The search covers 12 crystals that contain arsenic. The goal is a bulk modulus of 77 GPa, within 4 GPa. One by one, candidates get a MACE-MPA-0 calculation in MACE 0.3.16. The mean nearest-neighbour distance of every candidate is already known from earlier calculations. Here they are.

```json
[
  {"candidate": "AlGa4As5", "structure": "Cm", "mean nearest-neighbour distance (Å)": 2.48},
  {"candidate": "Al4As2PN", "structure": "R3m", "mean nearest-neighbour distance (Å)": 2.24},
  {"candidate": "In3SbAsP", "structure": "Pm", "mean nearest-neighbour distance (Å)": 2.66},
  {"candidate": "Al3Ga4BiAs6", "structure": "I-4m2", "mean nearest-neighbour distance (Å)": 2.50},
  {"candidate": "AlGa2InBi2As2", "structure": "Pm", "mean nearest-neighbour distance (Å)": 2.59},
  {"candidate": "CdSnAs2", "structure": "I-42d", "mean nearest-neighbour distance (Å)": 2.67},
  {"candidate": "SrNbAsO6", "structure": "P312", "mean nearest-neighbour distance (Å)": 1.96},
  {"candidate": "TaNbAsP", "structure": "Pmn2_1", "mean nearest-neighbour distance (Å)": 2.54},
  {"candidate": "Al4Ga3As7", "structure": "R3m", "mean nearest-neighbour distance (Å)": 2.48},
  {"candidate": "AlInAsP", "structure": "Pmm2", "mean nearest-neighbour distance (Å)": 2.47},
  {"candidate": "Al2SbAs", "structure": "F-43m", "mean nearest-neighbour distance (Å)": 2.54},
  {"candidate": "Mg4As2O9", "structure": "P-3", "mean nearest-neighbour distance (Å)": 1.90}
]
```

Earlier results give a useful hint, at least for crystals that contain arsenic. The mean nearest-neighbour distances and bulk moduli mostly move in opposite directions. So a candidate with a larger mean nearest-neighbour distance likely has a lower bulk modulus. The first candidate is SrNbAsO6. Its bulk modulus comes out at 93 GPa. To bring the value down, we need a larger mean nearest-neighbour distance. Al4As2PN has 2.24 Å and gives 86 GPa. Fitting a straight line to the last two results gives a mean nearest-neighbour distance of about 2.60 Å. So AlGa2InBi2As2 is next, at 2.59 Å. Its result is 44 GPa. To bring the value up, we need a smaller mean nearest-neighbour distance. AlInAsP has 2.47 Å and gives 73 GPa. This crystal is the one that was sought, and the search stops.